## Target minimum optical phonon frequency of Zr2Ni (I4/mcm): scan over pressure

The aim was to find the pressure at which the minimum optical phonon frequency of Zr2Ni (I4/mcm) reached 103.91 cm⁻¹, within 0.50 cm⁻¹. This was answered with EAM calculations in LAMMPS. No runs were possible between or beyond the listed settings, which were 0, 2, 4 and 6 GPa.

A first run at 0 GPa gave 93.86 cm⁻¹. With the first run already at the end of the available settings and its result too low, only one side was left to search. The run at 4 GPa followed and gave 100.37 cm⁻¹. A straight line through the last two runs reached the target at about 6.2 GPa. The nearest setting available, 6 GPa, gave 104.20 cm⁻¹. The value lay within the tolerance, which ended the search.